Density of HfS2 (CdI2 type) as a function of biaxial strain in the (0001) plane

At what biaxial strain in the (0001) plane does the density of HfS2 (CdI2 type) come to 6.244 g/cm³, within 0.010 g/cm³? To answer this, we carried out LDA calculations with GPAW. The setting can take only the values 0, +0.8, +1.6 and +2.4 %, and no other values were available for the calculations.

The search begins at +0.8 %, with a result of 6.397 g/cm³. Our value is too high. We know that stretching a crystal usually lowers its density, so the next setting to try is +2.4 %, and it yields 6.238 g/cm³. The value at +2.4 %, 6.238 g/cm³, is within the tolerance of the target, so the search stops here after two runs. Between the runs, an interpolated estimate for exactly 6.244 g/cm³ is about +2.340 %.